The question is at which biaxial strain in the (010) plane the minimum direct gap of WMo3Se8 (Pmm2) reaches 1.11 eV, within 0.01 eV. I answer it with LDA calculations in VASP 6.6.1. Before these calculations, PBE+D3(BJ) serves to relax the crystal structures. The available runs cover -1.5, -0.75, 0, +0.75 and +1.5 %, with nothing in between.

At +0.75 %, the first run comes out at 1.06 eV.

Too low so far, and one point does not show which way to move. A second run at +1.5 % gives 1.11 eV.

That is within the tolerance, and the search stops here.